We look for the strain along [111] under uniaxial stress that brings the volume per atom of TiPtGe (half-Heusler) to 17.518 Å³, with a tolerance of 0.010 Å³, using rMS-RPBEl calculations in VASP 6.6.1. Calculations are possible at -1, 0, +1 and +2 %, but not at any setting in between.

Starting at +2 %, we obtain 17.747 Å³. At this stage the value is too high. We know that stretching a crystal usually gives it more volume, so we move to +1 % and obtain 17.663 Å³. A linear estimate from the last two runs puts the target at about -0.7 %. The nearest setting we can use is -1 %, giving 17.512 Å³. That is within the tolerance, so the search finishes after three runs.

The following table gathers the runs described above, listed in the order they were done.

| strain (%) | volume per atom (Å³) |
|---|---|
| 2 | 17.747 |
| 1 | 17.663 |
| -1 | 17.512 |